Strain along [010] under uniaxial stress as a means of fixing the band gap of MgZnSiO4 (Imma)

Target: a band gap of 4.04 eV ± 0.02 eV for MgZnSiO4 (Imma). Parameter varied: strain along [010] under uniaxial stress. Method: r2SCAN, VASP. The protocol allows calculations at -2.4, -1.2, 0, +1.2 and +2.4 % and at no intermediate or further settings.

At +2.4 % the first result is 3.77 eV. Since the result at the extreme setting was already too low, the search continues on the one remaining side with +1.2 %, which gives 3.85 eV. Drawing a straight line through the two latest results puts the target near −1.6 %, so the next run is at −1.2 %. It gives 4.04 eV. The result agrees with the target of 4.04 eV to within the tolerance, so the search is complete after three runs.

The following table lists the runs in full, in the order in which they were done.

```
strain (%)	band gap (eV)
2.4	3.77
1.2	3.85
-1.2	4.04
```